The thickness of a film with (11-20) faces that gives NbN (WC type) a chosen density of states near the Fermi level

The task is to find a thickness of a film with (11-20) faces for NbN (WC type). At that thickness of a film with (11-20) faces, the density of states near the Fermi level should be 0.41 states/eV per atom, within 0.03 states/eV per atom. Calculations with PW91 in VASP answer this. Before these calculations, the structures were relaxed. The method for that step was PBEsol. The settings at which a calculation may be performed are restricted to 4.4, 7.3, 10.3 and 13.2 Å.

The first result is 0.55 states/eV per atom. It comes from the run at 7.3 Å. Too high so far. One point cannot show the trend. The next run is at 13.2 Å, and it gives 0.39 states/eV per atom. This result is within the tolerance. In total the search used two runs.